Finding a target volume per atom for YAgSeO (R3m) by varying the pressure

At which pressure does the volume per atom of YAgSeO (R3m) reach 16.1 Å³, within 0.1 Å³? We answer this with calculations using PBEsol in VASP. Runs are available at 0, 4, 8, 12 and 16 GPa and at no other settings.

We start at 0 GPa and get 18.1 Å³. It helps to recall that pressure lowers the volume per atom. With the value too high, this points us toward 4 GPa, which gives 17.2 Å³. The straight line through our last two points crosses the target near 8.9 GPa. Running at 8 GPa, the closest setting, gives 16.6 Å³. A linear estimate from the last two runs points to about 11.3 GPa. The nearest setting available is 12 GPa, and there the result is 16.1 Å³. This result is close enough to the target, so the search stops after four runs.